Which of 9 films with (10-10) faces has a maximum atomic spin moment of 4.292 μB, within 0.100 μB? We calculate the maximum atomic spin moment for one candidate at a time with PBEsol in SIESTA. Before the calculations, each structure was relaxed using PBE. The following table gives the density of states near the Fermi level of the candidates, taken from earlier calculations.

```
candidate       crystal structure                   film  DOS within 0.2 eV of the Fermi level (states/eV per atom)
Co2Pd(10-10)             P6_3/mmc                 14.5 Å                                                       1.31
NiAu(10-10)                  R-3m                  6.5 Å                                                       1.60
NbMnAs2(10-10)              P-3m1                 12.4 Å                                                       0.70
CoRu(10-10)                 P-3m1                  4.6 Å                                                       1.41
MnCdTe2(10-10)              P-3m1                  3.7 Å                                                       0.38
CoRh(10-10)                  R-3m                  6.1 Å                                                       1.64
Co2Rh(10-10)            CdI2 type                  4.5 Å                                                       1.42
Zr2VN3(10-10)                   –  8 Å, V at the surface                                                       0.61
CrSb(10-10)             NiAs type                  7.0 Å                                                       0.42
```

For films with (10-10) faces, earlier results link a higher density of states near the Fermi level to a smaller maximum atomic spin moment in most cases. The choice of candidates follows this rule. We start with CrSb(10-10) and obtain a maximum atomic spin moment of 3.157 μB. This is too low, so the next candidate has a lower density of states near the Fermi level: MnCdTe2(10-10), with 0.38 states/eV per atom. It gives 4.316 μB. This crystal meets the target of 4.292 μB, and the search stops here.